Using LAMMPS 22 Jul 2025 with EAM, we looked for the biaxial strain in the (10-10) plane at which Co2NiCu (R3m) attains a density of 8.790 g/cm³, accepting results within 0.010 g/cm³. Runs are available at 0, +0.8, +1.6 and +2.4 % and at no other settings.

Our first calculation was done at 0 %. It yields 8.869 g/cm³. The value so far is too high. Since stretching a crystal usually lowers its density, the next run moved to +0.8 %, which gave 8.784 g/cm³.

That result lies within the tolerance, and no further runs were needed. The search took two runs in total. If we interpolate between the calculated points, a value of exactly 8.790 g/cm³ corresponds to about +0.744 %.